The aim is to find, among 14 crystals that contain copper, a crystal whose Debye temperature is 289 K within 7 K. We use PBE in Quantum ESPRESSO and calculate one candidate at a time. Earlier calculations give the mean nearest-neighbour distance for every candidate, as listed here.

<table>
<tr><th>candidate</th><th>mean nearest-neighbour distance (Å)</th></tr>
<tr><td>AlGaCu2O4 (P-3m1)</td><td>1.900</td></tr>
<tr><td>NiCuSn (I4/mmm)</td><td>2.561</td></tr>
<tr><td>Li3Cu (Cu3Au type)</td><td>2.776</td></tr>
<tr><td>AlInCu2O4 (P-3m1)</td><td>1.918</td></tr>
<tr><td>CuO (rock salt)</td><td>2.121</td></tr>
<tr><td>CuCl (zinc blende)</td><td>2.347</td></tr>
<tr><td>Sc2CuAg (Heusler)</td><td>2.902</td></tr>
<tr><td>YScCu2 (Heusler)</td><td>2.920</td></tr>
<tr><td>Al3Cu (Cmmm)</td><td>2.746</td></tr>
<tr><td>Al2CuAu (P2/m)</td><td>2.626</td></tr>
<tr><td>CuSnPF (P4/mmm)</td><td>2.260</td></tr>
<tr><td>Al2CuPt (P2/m)</td><td>2.632</td></tr>
<tr><td>GaInCu2O4 (P-3m1)</td><td>1.924</td></tr>
<tr><td>TaCuO3 (R-3c)</td><td>2.014</td></tr>
</table>

For crystals that contain copper, earlier results suggest that as the mean nearest-neighbour distance rises, the Debye temperature tends to fall. That helps in choosing which candidate to try.

1. Our first choice is CuO, with a result of 342 K.
2. We need a lower value, so we choose CuSnPF with its larger mean nearest-neighbour distance of 2.260 Å. It gives 324 K.
3. A straight line through the last two results puts the target at a mean nearest-neighbour distance of about 2.530 Å. Of the crystals left, NiCuSn comes nearest, at 2.561 Å, and gives 300 K.
4. A linear estimate from the last two results places the target near a mean nearest-neighbour distance of 2.699 Å. The closest remaining candidate is Al3Cu, with 2.746 Å. It gives 423 K.
5. This goes against the rule of thumb, since Al3Cu moved away from the target. The mean nearest-neighbour distance is clearly not the only factor, and the search goes on. We need a lower value, so we choose Sc2CuAg with its larger mean nearest-neighbour distance of 2.902 Å. It gives 304 K.
6. Since the value is too high, we move to YScCu2, which has a larger mean nearest-neighbour distance (2.920 Å). The result is 293 K.

This crystal is the one we were looking for.